## Target change in volume per atom among point defects in crystals that contain nitrogen

This record asks which of 11 point defects in crystals that contain nitrogen has a change in volume per atom of 3.43 %, to within 0.20 %. The change in volume per atom is calculated for one candidate at a time with PET-OMAD-S in UPET.

For each candidate, the distance to the site's neighbours is already known from earlier calculations and is given here.

```
candidate  crystal structure                      defect  mean distance to neighbours (Å)
Ti2AlN              P6_3/mmc  In-doped, cell of 32 atoms                            2.919
Zr3HfCN3                I4mm                     8.33% O                            2.351
Ti3NbN4                 Cmmm                     12.5% C                            2.091
TaNb3N4                 Pmm2                    16.7% Sb                            2.380
WMoN2                   Pmm2  Sb-doped, cell of 32 atoms                            2.371
Zr2HfCN2                P3m1   V-doped, cell of 24 atoms                            2.228
Ti2CN                   C2/m                       25% O                            2.177
AlGa2N3                   R3  Ge-doped, cell of 48 atoms                            1.891
NbMo3CN3                P3m1   S-doped, cell of 32 atoms                            2.322
Ta3CN2                 P-6m2   V-doped, cell of 24 atoms                            2.164
HfWN                    P31m   O-doped, cell of 27 atoms                            2.157
```

Among point defects in crystals that contain nitrogen, a larger distance to the site's neighbours has mostly gone with a larger change in volume per atom in earlier results. The search used this as a guide. The search begins with Ti3NbN4 with 12.5% C, whose change in volume per atom comes out at 0.84 %. With the result too low, the next choice is TaNb3N4 with 16.7% Sb, which has a larger distance to the site's neighbours (2.380 Å). The calculation gives 3.49 %. The result lies within the tolerance, which makes this the crystal being looked for.